We want to find, among 11 crystals that contain molybdenum, one whose formation energy is -0.82 eV/atom to within 0.04 eV/atom. Each candidate is calculated in turn with r2SCAN in VASP 6.6.1.

Earlier calculations already give the mean nearest-neighbour distance of each candidate, as listed in the table below.

```
candidate          mean nearest-neighbour distance (Å)
TiMo2N3 (P-6m2)                                 2.1515
Ba2TiMoO6 (Fm-3m)                               2.1742
W2Mo2Si7Ge (P4mm)                               2.5898
Ta2WMo2 (Fmmm)                                  2.7294
Zr3VRuMoSi3 (Pm)                                2.5992
W3Mo (R-3m)                                     2.7313
NbMoN2 (P-3m1)                                  2.1896
NbMoC2 (P4/mmm)                                 2.2108
HfMoSiC (R3m)                                   2.2918
AgMo (Cmme)                                     2.6879
MoP2 (Cmc2_1)                                   2.2630
```

Earlier results for crystals that contain molybdenum show that those with a larger mean nearest-neighbour distance mostly have a higher formation energy, and this guides which candidate to try next. The first candidate is W3Mo, and its formation energy comes out as 0.00 eV/atom. That is too high, so a crystal with a smaller mean nearest-neighbour distance is next: Zr3VRuMoSi3, whose mean nearest-neighbour distance is 2.5992 Å. It gives -0.81 eV/atom. Since the result agrees with the target value, -0.82 eV/atom, within the tolerance, this is the crystal we wanted.